This search aims to find which of 10 films with (001) faces that contain platinum reaches a density of states near the Fermi level of 2.16 states/eV per atom, to within 0.06 states/eV per atom. The calculations use PBE in GPAW, one crystal after another.

Each candidate's mean nearest-neighbour distance has been calculated before, and those values are collected below.

```
candidate,crystal structure,film,mean nearest-neighbour distance (Å)
PtBiTe(001),P2_13,10.1 Å,2.7286
Pd3Pt2(001),–,"10 Å, Pt at the surface",2.7639
TiAl3Pt(001),–,"10 Å, Pt at the surface",2.6208
PtGe(001),Pnma,9.3 Å,2.5096
Zr2NiPt(001),–,"8 Å, Pt at the surface",2.6734
Pt(001),fcc,4.0 Å,2.7417
V3Ni2Pt4(001),–,"13 Å, Ni at the surface",2.6126
PtSi(001),Pnma,12.0 Å,2.4270
BaPtGe(001),P2_13,13.7 Å,2.6877
VPt2(001),Immm,4.2 Å,2.7376
```

In earlier calculations on films with (001) faces that contain platinum, a larger mean nearest-neighbour distance has mostly been accompanied by a higher density of states near the Fermi level, which gives the search a sensible direction. First in line is VPt2(001), with a calculated density of states near the Fermi level of 1.88 states/eV per atom. That is too low, so the next candidate should have a larger mean nearest-neighbour distance: Pd3Pt2(001), with 2.7639 Å. It gives 2.16 states/eV per atom. This is within the tolerance of the target value, so this crystal is the answer.